The task was to find, by calculation with MACE-MPA-0 in MACE, the strain along [11-20] under uniaxial stress at which MgZn2Cd3O6 (P31m) has a volume per atom of 14.51 Å³ within 0.01 Å³. I should say that runs are possible at -1, -0.5, 0, +0.5 and +1 % and at nothing in between.

The first setting tried was +1 %, and it gave 14.61 Å³. The value so far is too high. Since stretching a crystal usually gives it more volume, the next setting belongs on the side that corrects this, so I tried +0.5 %, which gives 14.59 Å³.

A linear estimate from the last two runs gives about −1.50 %. The next run was therefore at −1 %, the nearest available setting, with a result of 14.51 Å³. This result is close enough to 14.51 Å³, so no further runs are needed. The search took three runs in total.